**The volume per atom of NbMo3C2N2 (P3m1) as a function of biaxial strain in the (0001) plane**

Our task is to find the biaxial strain in the (0001) plane that brings the volume per atom of NbMo3C2N2 (P3m1) to 10.878 Å³, within 0.030 Å³. Each trial is a calculation with r2SCAN+D3(BJ), run in the unnamed plane-wave code. Not every setting can be computed. The runs are limited to 0, +1.2, +2.4 and +3.6 %.

At 0 %, the starting point, the value comes out as 10.326 Å³. Here the result is too low. Since stretching a crystal usually gives it more volume, we can tell where to look rather than guess. The next run uses +2.4 %, and it yields 10.700 Å³. Drawing a straight line through the last two results, we expect the target near +3.5 %. We run at +3.6 %, the closest setting available, and obtain 10.889 Å³. The result lies within the tolerance, so no further runs are needed.